The task is to find the strain along [001] under uniaxial stress at which the band gap of Mn2SeS (C2/m) reaches 2.227 eV, within 0.005 eV. This is determined by calculations with HSE06 in VASP. Geometry relaxation had been carried out with PBEsol and was not repeated here. Runs are limited to -0.8, 0, +0.8 and +1.6 %.

At 0 %, the calculated value is 2.264 eV. The result exceeds the target. A second run at +1.6 %, needed to establish the direction, yields 2.321 eV. A linear estimate from the last two points puts the target near -1.04 %. The run at -0.8 %, the closest available setting, gives 2.230 eV. This is within the tolerance, and the search ends.

The runs described above are listed below in the order in which they were performed.

```
strain (%)  band gap (eV)
0                   2.264
1.6                 2.321
-0.8                2.230
```